Among 13 crystals of space group Pm, we look for an effective electron mass of 0.365 mₑ, within 0.030 mₑ. The effective electron mass of each candidate is calculated in turn, with rVV10 in VASP.

Earlier calculations provide the minimum direct gap for all candidates, listed here.

| candidate | minimum direct gap (eV) |
|---|---|
| MgGeSn2O4 | 1.9 |
| Sn4TeSeS2 | 0.8 |
| Na2C2SN2O | 3.8 |
| Cr3WO12 | 1.3 |
| W4Te7Se | 0.8 |
| Ge2Pb2TeSe2S | 0.5 |
| Bi4Se3S3 | 1.1 |
| Au2C2SN2O | 1.8 |
| Zn3SnTeSe3 | 1.2 |
| Cu2C2SN2O | 2.3 |
| Mo4Te7Se | 0.8 |
| Th2SeS5 | 1.7 |
| Ge4TeSe2S | 0.7 |

Among crystals of space group Pm, a larger minimum direct gap has mostly gone with a larger effective electron mass in earlier results. This tells us where to look first.

We start with Mo4Te7Se. Its effective electron mass is 0.646 mₑ.

Since we are above the target, we move to a smaller minimum direct gap. The candidate is Ge2Pb2TeSe2S (0.5 eV), and it gives 0.347 mₑ.

So this crystal fits the target within the tolerance, and we stop here.